Let's find the pressure at which the volume per atom of NbN (WC type) hits 10.574 Å³, within 0.020 Å³. We use UPET with PET-OMAD-S for each run. The list of possible settings is short: 0, 3, 6, 9 and 12 GPa. Nothing outside that list can be run.

Starting at 0 GPa, we get 10.668 Å³.
The result is too high. It helps to recall that pressure lowers the volume per atom. Following that, we try 3 GPa, which gives 10.561 Å³.
That is within the tolerance of the target, so the search ends here.
An interpolation between the runs suggests that exactly 10.574 Å³ is reached at about 2.64 GPa.